This page records a search for the pressure that gives SrHfP2 (R-3m) a lattice parameter a of 3.9352 Å, within 0.0020 Å. All runs were made with SevenNet-l3i5 in SevenNet 0.13.0. Runs can be performed at the following settings only: 0, 0.5, 1, 1.5 and 2 GPa.

The first run is made at 0 GPa, and 3.9539 Å is obtained. It is known that pressure usually shortens the lattice parameters. With the current value too high, the search was therefore moved to 1 GPa, which gave 3.9383 Å. The search is continued in the same direction, to 1.5 GPa. This gives 3.9305 Å. Since no setting lies between 1 GPa and 1.5 GPa, and neither of their results is within the tolerance of the target, the search stops here. The target of 3.9352 Å is bracketed by the two results. The closest result is 3.9383 Å, at 1 GPa, and a straight-line estimate gives about 1.20 GPa for 3.9352 Å.